Target: a strain normal to the plane of 0.82 % for Sc3InN4 (P-43m), within 0.09 %. The setting varied is biaxial strain in the (111) plane, and the strain normal to the plane is calculated with PET-OMat-S+D3(BJ) using UPET 0.3.1. Runs are available only at -1, -0.5, +0.5 and +1 %.

Starting at +1 % yields -0.88 %. So far the value is too low, and a crystal that is stretched in a plane usually gets thinner across it. On that basis +0.5 % is next. Outcome: -0.44 %.

On a linear estimate the target lies at about -0.93 %. Running at the nearest available setting, -1 %, yields 0.85 %. The result meets the target (0.82 %) within tolerance. Search complete.

Run log, in chronological order:

\begin{tabular}{lr}
\hline
strain (\%) & normal strain (\%) \\
\hline
1 & -0.88 \\
0.5 & -0.44 \\
-1 & 0.85 \\
\hline
\end{tabular}